Searching among films with (001) faces for a prescribed ionisation energy

The ionisation energy is to be calculated, candidate by candidate, for 12 films with (001) faces until one matches 4.9 eV within 0.1 eV. All runs use LDA in VASP. The crystal structures were relaxed beforehand with PBE. Earlier calculations give the band gap of each candidate:

\begin{tabular}{lrrr}
\hline
candidate & crystal structure & film & band gap (eV) \\
\hline
Ca3Sn2Br10(001) & – & 11 Å, Sn at the surface & 2.801 \\
SiGe2Sn(001) & C2/m & 7.1 Å, H-capped & 0.890 \\
AgCl(001) & rock salt & 16.8 Å & 0.765 \\
Sc2AlN3(001) & Immm & 18.5 Å & 0.579 \\
SiO2(001) & P4\_12\_12 & 8.8 Å & 3.468 \\
LaNbO4(001) & I4\_1/a & 8.8 Å & 3.791 \\
La4Y2O9(001) & C2/m & 8.8 Å & 3.521 \\
Ge(001) & diamond & 7.2 Å, H-capped & 1.172 \\
WPbO4(001) & I4\_1/a & 12.3 Å & 3.227 \\
Zr3HfO8(001) & Immm & 10.4 Å & 2.539 \\
Ge5Sn(001) & C2/m & 10.7 Å, H-capped & 0.408 \\
ZrHfO4(001) & P2\_1/c & 8.1 Å & 3.201 \\
\hline
\end{tabular}

Prior data on films with (001) faces link a larger band gap with a higher ionisation energy in most cases. This relation directs the search. Starting with SiO2(001), we obtain an ionisation energy of 8.4 eV. Too high: the next candidate needs a smaller band gap. Ge5Sn(001), at 0.408 eV, yields 4.7 eV. Drawing a straight line through the last two results suggests a band gap near 0.573 eV. The nearest remaining candidate is Sc2AlN3(001) (0.579 eV), giving 3.7 eV. The result for Sc2AlN3(001) moved away from the target, against the rule of thumb, so band gap does not account for everything. Since the value lies below the target, we choose Ge(001), a crystal with a larger band gap (1.172 eV). It returns 5.1 eV. A linear estimate from the last two results places the target near a band gap of 1.087 eV. The closest remaining candidate, SiGe2Sn(001) at 0.890 eV, yields 4.8 eV. This crystal meets the target of 4.9 eV within the tolerance, so the search stops here.